Which strain along [100] under uniaxial stress gives AgW2 (Fmmm) a uniaxial stress of −1.473 GPa, within 0.300 GPa? Each run is a PET-OMAD-S calculation in UPET 0.3.1. Only the settings -1.5, -0.75, +0.75 and +1.5 % are open for runs.

Starting at +0.75 %, the result is 1.331 GPa. Current value: too high. It is known that more stretching needs more tensile stress. This points to −1.5 % as the next setting, and it gives −2.825 GPa. From a linear estimate, the target lies at about −0.77 %. Running the nearest setting, −0.75 %: −1.382 GPa. That is near enough to −1.473 GPa, so the search ends after three runs.

Runs, in the order made:

\begin{tabular}{lr}
\hline
strain (\%) & uniaxial stress (GPa) \\
\hline
0.75 & 1.331 \\
-1.5 & -2.825 \\
-0.75 & -1.382 \\
\hline
\end{tabular}